Finding a chosen mean nearest-neighbour distance among crystals of two elements

Here the question is which of 9 crystals of two elements gives a mean nearest-neighbour distance of 2.4259 Å. A deviation of 0.0100 Å is allowed. The mean nearest-neighbour distance is calculated candidate by candidate, using GFN1-xTB in tblite. For each candidate, the mean atomic mass is known in advance. It is shown below.

```
candidate           mean atomic mass (u)
Si3Ge13 (Cm)                       64.28
Si2Sn (C2/m)                       58.29
SiGe3 (P3m1)                       61.49
Si7Ge (Cmm2)                       33.65
WSe3 (ReO3 type)                  105.19
BiTe (zinc blende)                168.29
Si7Sn (Cmm2)                       39.41
TaW6 (I4/mmm)                     183.43
SiGe2 (P-6m2)                      57.78
```

Among crystals of two elements, a higher mean atomic mass mostly goes with a larger mean nearest-neighbour distance. Earlier results show this. We use it to pick the next candidate. The first candidate is Si3Ge13. Its mean nearest-neighbour distance comes out at 2.4892 Å. The result is above the target. A crystal with a lower mean atomic mass is needed. SiGe2 has a mean atomic mass of 57.78 u, and it gives 2.4729 Å. Too high. The next candidate needs a lower mean atomic mass. That is Si7Sn, at 39.41 u. Its result is 2.4268 Å. The value lies within the tolerance. The crystal we wanted has been found.